Problem: at which biaxial strain in the (001) plane does the mean nearest-neighbour distance of HfTiPb2O6 (Fm-3m) reach 2.121 Å, to within 0.002 Å? This is answered by calculations with PET-MAD-S 1.6+D3(BJ) in UPET. Only -2.25, -1.5, -0.75 and 0 % may be used as settings for the runs.

At 0 % the result is 2.142 Å.

The value so far is too high. Since stretching a crystal usually moves its atoms apart, the next setting to try is -0.75 %, which gives 2.131 Å.

A straight line through the last two runs reaches the target at about -1.43 %. The nearest available setting is -1.5 %, which gives 2.120 Å.

The result agrees with the target of 2.121 Å within the tolerance, so no further runs are needed.